Finding the strain along [100] under uniaxial stress that gives TaVCN (Pmm2) a chosen density

This section looks for the strain along [100] under uniaxial stress at which TaVCN (Pmm2) has a density of 10.73 g/cm³. A deviation of 0.01 g/cm³ is allowed. The calculations use r2SCAN in the unnamed code. The set of possible settings is -1.5, -0.75, 0, +0.75 and +1.5 %, and no others can be run.

A first run is made at 0 %. It gives 10.68 g/cm³.

So far the result is too low. Since stretching a crystal usually lowers its density, the next setting should be -1.5 %. The run with -1.5 % gives 10.79 g/cm³.

Following a straight line through the last two points, the target lies near -0.68 %. The next run is therefore at -0.75 %. It gives 10.73 g/cm³.

The target of 10.73 g/cm³ is met within the tolerance. The search took three runs.